This search looks for the biaxial strain in the (110) plane at which the volume per atom of Al4CuRu (P4/mmm) comes to 16.46 Å³, within 0.02 Å³, using PBEsol in VASP. The search is limited to the settings -1.5, -0.75, 0, +0.75 and +1.5 %.

A first run at +0.75 % returns 16.51 Å³. The current result is too high, and stretching a crystal usually gives it more volume. The next run therefore uses −0.75 % and yields 16.27 Å³. The next run goes to 0 %, inside the interval from −0.75 % to +0.75 % that contains the target. It returns 16.39 Å³. Between 0 % and +0.75 % there is no further setting, and the target of 16.46 Å³ sits between their results. Neither is within the tolerance. The search reports +0.75 % as the closest, at 16.51 Å³, and estimates by a straight line that the target lies near +0.44 %.